### Matching a target minimum direct gap within crystals of space group P4mm

I search 12 crystals of space group P4mm for a minimum direct gap of 4.515 eV ± 0.100 eV, calculating one candidate after another with PBE0 in VASP. I used structures that had already been relaxed with PBEsol. For guidance, here is the mean atomic mass of each candidate, known beforehand.

| candidate | mean atomic mass (u) |
|---|---|
| YSc4GaN6 | 35 |
| Ba3ZrTi2O9 | 50 |
| YSc4AlN6 | 32 |
| NaPb2BiO6 | 74 |
| Sr2HfTiO6 | 50 |
| Ba2HfTiO6 | 60 |
| ZrTiSn2O6 | 47 |
| HfSnPb2O6 | 81 |
| YSc4InN6 | 39 |
| NaTi2BiO6 | 42 |
| ScAl2InN4 | 34 |
| TiGe2SnO6 | 41 |

Guide for the choice: in earlier results for crystals of space group P4mm, crystals with a higher mean atomic mass have mostly had a larger minimum direct gap. First, YSc4AlN6: 1.357 eV. Below the target, so the next candidate should have a higher mean atomic mass. NaPb2BiO6, at 74 u, gives 2.785 eV. The result is below the target. Next is HfSnPb2O6, whose mean atomic mass is higher at 81 u. It gives 4.462 eV. The result is close enough to 4.515 eV. I take this crystal as the answer.